The question is which of 9 crystals that contain antimony has a maximum atomic spin moment of 6.58 μB, within 0.10 μB. I calculate the maximum atomic spin moment with r2SCAN+rVV10 in VASP 6.6.1, one candidate at a time. The crystal structures were relaxed beforehand with PBEsol. For each candidate, the density of states near the Fermi level is known from earlier calculations:

```
candidate,structure,DOS within 0.2 eV of the Fermi level (states/eV per atom)
EuAgSb,P6_3/mmc,1.192
Fe4SbAs,P4mm,0.711
PrSbTe,P4/nmm,0.236
CoNiSb2O6,P4mm,0.281
La2CoCuSb4,P-4m2,0.436
MnNi2Sb,Heusler,0.482
CsFeSb,P4/nmm,0.618
MnPd2Sb,Heusler,0.334
Sr2VSbO6,P4/mmm,0.235
```

I picked the candidate using earlier results for crystals that contain antimony, where the maximum atomic spin moment is mostly larger when the density of states near the Fermi level is higher.

The first candidate is Sr2VSbO6, with a maximum atomic spin moment of 1.58 μB. That is too low, so the next candidate should have a higher density of states near the Fermi level. I chose EuAgSb, whose density of states near the Fermi level is 1.192 states/eV per atom. It gives 6.54 μB. This is the crystal I was looking for, so the search ends here.